The maximum zone-centre phonon frequency without LO shift of crystals that contain zinc: a targeted screening

The maximum zone-centre phonon frequency without LO shift of 17 crystals that contain zinc is to be calculated with PBEsol in VASP, one candidate at a time, until one meets 666.82 cm⁻¹ within 20.00 cm⁻¹. For each candidate, the bulk modulus has already been calculated, and these values are collected in the following table.

| candidate | structure | bulk modulus (GPa) |
|---|---|---|
| Zn2BeS3 | P3m1 | 83.5 |
| Zn4HgS5 | R3m | 73.5 |
| Zn3BeSeS3 | R3m | 79.1 |
| ZnHgS2 | P3m1 | 66.4 |
| Zn3HgSe2S2 | Pmm2 | 67.3 |
| Ca3ZnSe4 | Pm-3m | 55.0 |
| ZnCd3TeSe3 | P3m1 | 51.6 |
| ZnHg2Te2Se | Imm2 | 48.5 |
| Zn2CdSe3 | P3m1 | 59.5 |
| ZnIrRuSn | P4mm | 213.3 |
| MgHf2ZnO6 | R3 | 164.7 |
| Mg5ZnSe6 | C2/m | 67.7 |
| ZnCd2Te2Se | I-4m2 | 47.7 |
| Cs4ZnCl6 | Im-3m | 12.3 |
| Zn2Cd2TeS3 | R3m | 59.0 |
| Zn4Ga2O7 | P6_3/mmc | 164.6 |
| MgZn2CdO4 | R3m | 124.1 |

For crystals that contain zinc, earlier results indicate that the maximum zone-centre phonon frequency without LO shift is mostly higher where the bulk modulus is higher, and the search made use of this.

We begin with ZnCd3TeSe3, which gives 218.35 cm⁻¹.

The result is below the target, so MgHf2ZnO6, with a higher bulk modulus of 164.7 GPa, is calculated next and gives 663.39 cm⁻¹.

This is the crystal that was sought, and the search ends here.